Finding the biaxial strain in its plane that gives In2BrCl (single layer) the wanted film height

We want to find the biaxial strain in its plane that brings the film height of In2BrCl (single layer) to 3.44 Å, within 0.01 Å. The film height is calculated with PBEsol, using Quantum ESPRESSO 7.5. Only the settings 0, +1, +2 and +3 % can be used for the calculations.

At +1 %, the first calculation gives 3.39 Å. This is too low, and one run alone does not show which way to go, so a second run is made at +2 %. It gives 3.33 Å.

The straight line through the last two points crosses the target at about +0.2 %. Running at 0 %, the closest available setting, gives 3.44 Å. That is within the accepted range of the target, so the search finishes here.